The volume per atom of W3MoSe8 (Imm2) was calculated with tblite 0.8.0 at the GFN1-xTB level for several values of the biaxial strain in the (010) plane, until a value of 18.790 Å³ was reached within 0.040 Å³. The search is limited to the values -2.25, -1.5, -0.75 and 0 %, at which calculations can be performed.

The first calculation, performed at 0 %, yielded 19.040 Å³. The value obtained so far was too high. Since stretching a crystal usually gives it more volume, the search moved to −1.5 %, which gave 18.546 Å³. A linear estimate from the previous two runs suggests −0.76 %. Accordingly, −0.75 % was chosen as the nearest available setting, yielding 18.791 Å³. The target of 18.790 Å³ is thus met within the tolerance, and the search was concluded after three runs.